## The pressure required for a given lattice parameter b of IrSi (Pnma)

The aim is to establish the pressure for which the lattice parameter b of IrSi (Pnma) lies within 0.01 Å of 3.15 Å. To this end, runs at several settings were made with r2SCAN in GPAW. Only the settings 0, 2.5, 5, 7.5 and 10 GPa are accessible to calculation.

At 0 GPa, the starting point, the result is 3.25 Å. The next run uses 2.5 GPa and gives 3.23 Å. This setting was chosen because the value so far was too high, and pressure usually shortens the lattice parameters.

Drawing a straight line through the two most recent results, one expects the target at roughly 12.5 GPa. At 10 GPa, the nearest setting to this, the value is 3.15 Å. It agrees with the target of 3.15 Å within the tolerance, which concludes the search.